# Tuning the maximum gap near the Fermi level of Zn2GaCuS4 (I-42m) through the share of S replaced by Br

Calculations with r2SCAN in GPAW are used to find the share of S replaced by Br at which the maximum gap near the Fermi level of Zn2GaCuS4 (I-42m) comes to 0.57 eV, within 0.06 eV. The available runs cover 0, 6.25, 12.5 and 25 % and nothing in between.

The first run, at 12.5 %, gives 1.05 eV. The value is above the target. One point gives no direction, so we try 0 % next and get 1.74 eV.

Treating the change between the last two runs as linear, we expect the target near 21.2 %. The run at 25 %, the nearest available, gives 0.59 eV. This lies close enough to the target to end the search.

The table below lists every run described above, in the order in which it was made.

\begin{tabular}{lr}
\hline
share replaced (\%) & max. gap near the Fermi level (eV) \\
\hline
12.5 & 1.05 \\
0 & 1.74 \\
25 & 0.59 \\
\hline
\end{tabular}